# Matching a wanted volume per atom within crystals of space group P3m1

Which of 11 crystals of space group P3m1 has a volume per atom of 27.5 Å³, within 0.4 Å³? We answer this one candidate at a time. Each calculation uses PBE+D3 in CP2K 2026.2. We already know the mean atomic mass of every candidate. The table lists these values.

| candidate | mean atomic mass (u) |
|---|---|
| AlIn2AsN2 | 59.93 |
| CaGaSiH | 34.72 |
| RbLiSO | 35.12 |
| Ga3As2P | 65.00 |
| AlGaBi2 | 128.67 |
| Sn3Te2S4 | 82.17 |
| Al3As2P | 43.63 |
| In2AsP | 83.88 |
| In3As2P | 87.55 |
| ZnGeAsP | 60.98 |
| ZnSnN2 | 53.03 |

Earlier results for crystals of space group P3m1 show a pattern. Those with a higher mean atomic mass mostly have a larger volume per atom. This guides the choice. The first candidate is ZnGeAsP. Its volume per atom comes out as 21.7 Å³. Too low. The next candidate needs a higher mean atomic mass. We take In3As2P, at 87.55 u. The result is 28.1 Å³. A linear estimate asks for a mean atomic mass of about 85.06 u. Of the remaining crystals, In2AsP is nearest, with 83.88 u. This gives 27.6 Å³. This matches the target of 27.5 Å³. The crystal sought is found after three runs.